**Crystals that contain oxygen: picking a crystal with the desired volume per atom**

The question is which of these 11 crystals that contain oxygen has a volume per atom of 14.869 Å³, within 0.200 Å³. The volume per atom is calculated with PET-OMat-S in UPET, one candidate at a time. The mean atomic mass is already known for every candidate and is listed below.

```
candidate   structure  mean atomic mass (u)
RbOs2O6         Fd-3m                 62.44
Ce3TaCl3O6     P6_3/m                 61.82
Fe3O4           Fd-3m                 33.08
ZrHf2VO8         Cmmm                 52.26
HfSn3O8          P2/m                 55.22
SrTiO3            R3m                 36.70
CaBe3O4         I-42m                 16.39
Na2FeO4          Cmcm                 23.69
NaO             P-62m                 19.49
CdAl2O4        spinel                 32.91
Sr2VSbO6        Fm-3m                 44.39
```

Among crystals that contain oxygen, a higher mean atomic mass has mostly gone with a larger volume per atom in earlier results, so the next candidate is chosen accordingly. First up is CaBe3O4. Its volume per atom comes out at 8.978 Å³. That is too low, so the next pick has a higher mean atomic mass: RbOs2O6, with 62.44 u. It gives 14.966 Å³. That result is within the tolerance of the target, so this is the crystal the search was after.